Searching films that contain gallium for a given electron affinity

The search covers 16 films that contain gallium. For each candidate, VASP 6.6.1 calculates the electron affinity with HSE06. The target is 2.22 eV, with a tolerance of 0.07 eV. The calculations start from structures that had already been relaxed with PBE.

Earlier calculations provide the starting data. The table lists the band gap for each candidate.

| candidate | crystal structure | film | band gap (eV) |
|---|---|---|---|
| GaInSb2(11-20) | R3m | 4.5 Å | 1.63 |
| Al2GaSb3(11-20) | P3m1 | 6.6 Å | 0.61 |
| Al2Ga2InAs5(010) | Cm | 4.1 Å | 2.39 |
| GaIn2SbP2(11-20) | P3m1 | 4.3 Å | 2.22 |
| AlGaPN(11-20) | P3m1 | 7.0 Å | 2.29 |
| CsGaS2(001) | C2/c | 11.1 Å | 3.68 |
| Ga3As2P(010) | Imm2 | 6.0 Å | 1.14 |
| Ga2In2SbAsN2(11-20) | – | 8 Å, Sb at the surface | 0.99 |
| Ga2BAs3(100) | Imm2 | 7.6 Å | 1.27 |
| Sc2GaN3(10-10) | P-3m1 | 10.9 Å | 1.96 |
| GaIn2As3(11-20) | P3m1 | 4.3 Å | 2.15 |
| Al2Ga3P5(11-20) | R3m | 7.8 Å | 2.06 |
| Ga2Ag2TeS3(110) | – | 8 Å, Te at the surface | 2.62 |
| AlGa2As3(11-20) | P3m1 | 10.2 Å | 1.45 |
| Al2GaAs2P(100) | Imm2 | 8.0 Å | 1.97 |
| AlGa2SbP2(11-20) | P3m1 | 6.1 Å | 0.88 |

Earlier results for films that contain gallium show that those with a larger band gap mostly have a smaller electron affinity. This guides the choice of candidates.

The search begins with GaIn2As3(11-20), which gives an electron affinity of 3.42 eV. The value is too high. Ga2Ag2TeS3(110) is calculated next, because its band gap of 2.62 eV is larger. The result is 3.54 eV. For Ga2Ag2TeS3(110), the value went the wrong way. The band gap alone does not determine the result. The search goes on. Since the value is too high, the next crystal needs a larger band gap. CsGaS2(001) has a band gap of 3.68 eV. Its calculated value is 2.25 eV. This crystal meets the tolerance. The search among candidates is complete.